For BaSrHf2O6 (P4/mmm), we search for the strain along [110] under uniaxial stress that brings the volume per atom to 14.62 Å³, accepting any result within 0.02 Å³. All runs use PET-OMat-S in UPET. Runs are available at -2.4, -1.2, 0, +1.2 and +2.4 % and at no other settings.

At 0 %, the starting point, the calculation yields 14.50 Å³. The value obtained so far is too low. Since stretching a crystal usually gives it more volume, the next run uses +2.4 %, which gives 14.68 Å³.

At +1.2 %, the available setting closest to the linear estimate of +1.6 % from the last two runs, the result is 14.58 Å³. We therefore have to stop without a setting that meets the target. The results for +1.2 % and +2.4 % bracket the target of 14.62 Å³, but both miss the tolerance. +1.2 % comes closest, giving 14.58 Å³. A straight line between the two results crosses the target at about +1.7 %.